Calculations with G0W0@PBE in VASP 6.6.1 were run to find the biaxial strain in the (001) plane that brings the minimum direct gap of ZrTiO4 (I-4m2) to 3.933 eV, within 0.010 eV. Structural relaxation preceded the calculations and was done with PBE. Runs are restricted to 0, +1.5, +3 and +4.5 %, and no intermediate settings can be computed.

With the first setting, 0 %, the value is 4.059 eV. Because the opening run already used the outermost setting and came out too high, the search could move in one direction only. The next run used +3 %, with the result 3.842 eV. According to a straight line through the last two runs, about +1.7 % should meet the target. The run at +1.5 %, the closest setting, gives 3.929 eV. This lies within the tolerance, and the search ends here.